Our target is a minimum direct gap of 3.887 eV, with a tolerance of 0.200 eV. The candidates are 15 films that contain oxygen. We compute their minimum direct gaps one by one with r2SCAN in VASP 6.6.1. Before starting, we collect the mean nearest-neighbour distance of each candidate. These results come from earlier calculations and appear in the table below.

```
candidate,crystal structure,film,mean nearest-neighbour distance (Å)
In2O3(0001),R-3c,7.4 Å,2.0670
HfNbNO3(100),P2_1,14.9 Å,1.9873
LiGaPb2O6(10-10),P-31m,9.3 Å,1.9340
HfSiO4(10-10),P6_3mc,5.1 Å,1.6852
Li2SO4(100),P2_1/c,8.1 Å,1.5951
TiSiO4(100),C2/m,13.3 Å,1.7922
SiO2(100),rutile,6.3 Å,1.7209
Ag2O(111),Pn-3m,11.1 Å,2.0600
KAlMo2O8(10-10),P-3m1,9.7 Å,1.8086
Ba2MgSO6(110),Fm-3m,5.5 Å,1.9219
GaSiO3(11-20),P-31m,7.0 Å,1.7475
ScNbO4(001),P2/c,5.1 Å,1.8946
MgCd3O4(010),Amm2,12.9 Å,2.0571
MgZnO2(11-20),P-6m2,3.5 Å,1.9318
Y2O3(0001),P-3m1,11.6 Å,2.2735
```

Earlier results give us a guide for films that contain oxygen. In them, the mean nearest-neighbour distance and the minimum direct gap mostly move in opposite directions. So a larger mean nearest-neighbour distance points to a smaller minimum direct gap. We start with HfNbNO3(100). The calculation gives 2.924 eV. The result falls short of the target. The next candidate should have a smaller mean nearest-neighbour distance. We take ScNbO4(001), whose mean nearest-neighbour distance is 1.8946 Å, and obtain 3.248 eV. A linear estimate from the last two results suggests a mean nearest-neighbour distance of about 1.7118 Å. Among those left, SiO2(100) is nearest, at 1.7209 Å. Its result is 5.559 eV. We draw a straight line through the last two results. It reaches the target near a mean nearest-neighbour distance of 1.8466 Å. The closest candidate left is KAlMo2O8(10-10) (1.8086 Å), which gives 0.779 eV. The linear estimate gives a mean nearest-neighbour distance of 1.7516 Å. The best match left is GaSiO3(11-20), at 1.7475 Å. The calculation gives 3.825 eV. This lies within the tolerance. The search therefore stops at this crystal.